The question here: at what strain along [0001] under uniaxial stress does the uniaxial stress of TiCo6SiGe5 (P6mm) reach 3.16 GPa, within 0.40 GPa? We answer it with SevenNet-l3i5 calculations in SevenNet. Calculations can be done at -1.5, -0.75, +0.75 and +1.5 % and at no other settings.

We start at -1.5 % and get -4.60 GPa. We are too low at the moment. Recall that more stretching needs more tensile stress. Following that, we try -0.75 % next, which gives -2.25 GPa.

Going by a straight line through the two latest runs, the target sits at about +0.98 %. We run at +0.75 % and obtain 2.18 GPa. Still short of the target, so we push on to +1.5 %, which gives 4.25 GPa. Neither +0.75 % nor +1.5 % gives a result within the tolerance, although the target of 3.16 GPa lies between them. Of the two, +0.75 % comes closest with 2.18 GPa. Drawing a straight line between the two results, we would reach the target at about +1.11 %.